## Searching among crystals that contain sulfur for a given minimum direct gap

In this exercise, the minimum direct gap of 11 crystals that contain sulfur is calculated candidate by candidate with PBEsol in Quantum ESPRESSO 7.5, until one is found at 0.36 eV within 0.09 eV.

Earlier calculations provide the formation energy for every candidate. These values are collected below.

| candidate | structure | formation energy (eV/atom) |
|---|---|---|
| Ca2MgS3 | Immm | −1.9506 |
| FeSeS | Pmn2_1 | −0.5723 |
| CsInS2 | R-3m | −0.9158 |
| KPt2S3 | R-3m | −0.7174 |
| RuS2 | Pa-3 | −0.7224 |
| NaGaS2 | I4/mcm | −0.9496 |
| Pb5TeS4 | I4/m | −0.4919 |
| NaLiS2 | P6_3/mmc | −0.9072 |
| Ti4SN4O | Cm | −1.6047 |
| Au8SO3 | P-42m | 0.1106 |
| CuAgS | Pnma | −0.1153 |

For crystals that contain sulfur, earlier results indicate that the minimum direct gap is mostly smaller where the formation energy is higher. The choice of candidate is guided accordingly.

The first calculation, for CsInS2, yields a minimum direct gap of 2.00 eV.

The value lies above the target, which points to a crystal with a higher formation energy. For CuAgS, with −0.1153 eV/atom, the result is 0.55 eV.

A straight line through the last two results puts the target at a formation energy of about −0.0104 eV/atom. Of the remaining candidates, Au8SO3 comes nearest (0.1106 eV/atom), and it gives 0.39 eV.

This crystal is therefore the one sought, and the search ends here.